## WCl2O2 (Pmc2_1): finding the right strain along [100] under uniaxial stress for a target volume per atom

Task: tune the strain along [100] under uniaxial stress until WCl2O2 (Pmc2_1) has a volume per atom of 23.08 Å³, within 0.03 Å³. All runs are rev-vdW-DF2 in VASP 6.6.1. The available settings are limited to -3, -2, -1 and 0 %, and the answer must be sought among these.

The first run, at −1 %, gives 23.51 Å³.

−3 % is the next setting to try, since the current value is too high and stretching a crystal usually gives it more volume. It comes out at 23.07 Å³. This falls within the tolerance of the target, and the search ends after two runs.